Which of these 11 films that contain aluminium comes to an ionisation energy of 8.3 eV within 0.1 eV? Candidates are taken one at a time, with HSE06@PBE calculations in GPAW 26.7.0. These runs used structures relaxed previously with PBEsol.

The band gap of each candidate is known from earlier calculations:

| candidate | crystal structure | film | band gap (eV) |
|---|---|---|---|
| AlGaPN(010) | Cm | 7.0 Å | 1.81 |
| AlGaInAs3(100) | Imm2 | 10.3 Å | 1.26 |
| GaAlAs2(11-20) | P3m1 | 16.0 Å | 1.72 |
| AlGaInP3(010) | Imm2 | 9.9 Å | 1.62 |
| Al5As4P(010) | Cm | 4.0 Å | 2.68 |
| AlGa2As3(010) | Imm2 | 6.0 Å | 0.82 |
| Al2O3(11-20) | R-3c | 7.2 Å | 5.00 |
| AlInP2(010) | Cm | 6.0 Å | 1.91 |
| AlAgO2(11-20) | R-3m | 4.3 Å | 2.82 |
| Al5As2P3(110) | – | 10 Å, As at the surface | 1.48 |
| AlGa3As2P2(010) | Cm | 5.9 Å | 0.91 |

As a guide: in earlier results for films that contain aluminium, a larger band gap usually came with a higher ionisation energy.

A first run on AlInP2(010) returns an ionisation energy of 6.0 eV. Since that is too low, Al2O3(11-20) is run next for its larger band gap (5.00 eV). It gives 8.3 eV. This is the crystal we were looking for, so the search stops here.